### Finding a given volume per atom among crystals that contain rubidium

The task is to find, among 10 crystals that contain rubidium, one with a volume per atom of 21.89 Å³, within 0.40 Å³. Candidates are calculated one by one with PBE in SIESTA 5.4.2. The following table gives the mean atomic mass, known in advance, for all candidates:

| candidate | structure | mean atomic mass (u) |
|---|---|---|
| RbAl3C5 | Amm2 | 25.16 |
| RbF | CsCl type | 52.23 |
| RbYMg4Sb4 | P2/m | 75.86 |
| RbB3C5 | Amm2 | 19.77 |
| RbIn3C5 | Amm2 | 54.44 |
| RbCdHg3As3 | Pmm2 | 128.05 |
| RbMgInP2 | P-4m2 | 57.31 |
| CsRbHf2Cu2N4 | I-42m | 75.85 |
| RbLiS | P6_3/mmc | 41.49 |
| RbGa3C5 | Amm2 | 39.41 |

Earlier work on crystals that contain rubidium links mean atomic mass to volume per atom. A higher mean atomic mass mostly comes with a larger volume per atom. The choice of candidates follows this. For the first candidate, RbLiS, the volume per atom is 25.82 Å³. Above target. We move to a lower mean atomic mass and calculate RbB3C5, at 19.77 u. This gives 15.49 Å³. A straight line through the last two results puts the target at a mean atomic mass of about 33.23 u. Of the remaining candidates, RbGa3C5 comes nearest, at 39.41 u. It gives 23.57 Å³. Drawing a straight line through the last two points gives a mean atomic mass near 35.33 u. RbAl3C5, at 25.16 u, is the nearest remaining choice. It yields 21.95 Å³. This is within the tolerance. The search is complete.